Finding a crystal with a wanted maximum zone-centre phonon frequency without LO shift among crystals of three elements

This search goes through 9 crystals of three elements to find one with a maximum zone-centre phonon frequency without LO shift of 227.2 cm⁻¹, within 5.0 cm⁻¹. The maximum zone-centre phonon frequency without LO shift is calculated with BLYP+D3 in SIESTA, one candidate at a time. We already know the mean atomic mass of all candidates. It is listed below.

| candidate | structure | mean atomic mass (u) |
|---|---|---|
| Zn5TeC2 | P-62m | 60 |
| CdHgCl4 | C2/m | 76 |
| MgCdCl4 | C2/m | 46 |
| GaInSb2 | P3m1 | 107 |
| Al2InBi3 | P3m1 | 133 |
| Sr2I3Br | P3m1 | 106 |
| Ca2I3Br | P3m1 | 90 |
| ZnCdCl4 | C2/m | 53 |
| ZnCd2Te3 | Cm | 112 |

Here a trend helps: among crystals of three elements, a higher mean atomic mass mostly goes with a lower maximum zone-centre phonon frequency without LO shift, according to earlier results. This guides which candidate to try next.

We begin with CdHgCl4. Its calculated maximum zone-centre phonon frequency without LO shift is 242.4 cm⁻¹.

Because the result is too high, we choose Ca2I3Br, whose mean atomic mass of 90 u is higher. Its result is 226.1 cm⁻¹.

Here we have found the crystal we wanted, after two runs.